Which of 13 crystals that contain nitrogen has a band gap of 5.6 eV, within 0.2 eV? I calculate the band gap with r2SCAN+rVV10 in VASP 6.6.1, one candidate at a time. Before these calculations, the structures were relaxed with LDA. I already have the mean atomic mass for every candidate, as listed here.

| candidate | mean atomic mass (u) |
|---|---|
| YScN2 (R-3m) | 40 |
| Sc2AlIn3N6 (C2/m) | 45 |
| Ti3V2CN4 (R-3m) | 31 |
| NaMoN3 (cubic perovskite) | 32 |
| Y3AlGaIn3N8 (Cm) | 51 |
| TiTaPN (I-4m2) | 68 |
| YInN2 (R-3m) | 58 |
| AlN (NiAs type) | 20 |
| Si2N2O (Cmc2_1) | 20 |
| AlN (Pa-3) | 20 |
| NbN (zinc blende) | 53 |
| NbN (wurtzite) | 53 |
| Mn6ZnGaN2 (Fm-3m) | 49 |

In earlier results for crystals that contain nitrogen, the band gap mostly falls as the mean atomic mass rises, so a higher mean atomic mass points to a smaller band gap. I picked candidates on that basis. The first candidate is Ti3V2CN4, with a band gap of 0.0 eV. Too low, so next comes AlN (NiAs type) with a lower mean atomic mass of 20 u, giving 5.7 eV. So this crystal is the one I was looking for, found after two runs.